Search over the biaxial strain in the (110) plane for a specified mean nearest-neighbour distance in Pd (fcc)

At what biaxial strain in the (110) plane does the mean nearest-neighbour distance of Pd (fcc) reach 2.6583 Å, to within 0.0040 Å? This is answered with a series of PBEsol calculations in VASP. Only the settings -3, -2, -1 and 0 % are available for runs in this workflow.

We start at 0 %, which gives 2.7389 Å. At this point the result is too high. It is known that stretching a crystal usually moves its atoms apart, so the search moves to −1 %, obtaining 2.7115 Å. Drawing a straight line through the two most recent points suggests about −2.9 %. The closest setting that can be used is −3 %, yielding 2.6567 Å. That is within the tolerance of the target value, and no further runs are needed.

All runs from this workflow are summarised in the following table, in order of execution.

```
strain (%)  mean nearest-neighbour distance (Å)
0                                        2.7389
−1                                       2.7115
−3                                       2.6567
```